## Setting the density of BaTiO3 (R3m) by adjusting the biaxial strain in the (0001) plane

Target: a density of 5.61 g/cm³ for BaTiO3 (R3m), within 0.01 g/cm³. The biaxial strain in the (0001) plane is varied in PET-OMat-S runs with UPET. Settings are limited to -1, 0, +1 and +2 %.

At 0 %, the first run gives 5.71 g/cm³. The value so far is too high. Since stretching a crystal usually lowers its density, the next run uses +2 %, which gives 5.51 g/cm³.

The linear estimate from the last two runs is about +1.0 %, so the next run is at +1 %, the nearest setting: 5.61 g/cm³. The result is within tolerance, which ends the search after three runs.

All runs described above, in the order they were made:

| strain (%) | density (g/cm³) |
|---|---|
| 0 | 5.71 |
| 2 | 5.51 |
| 1 | 5.61 |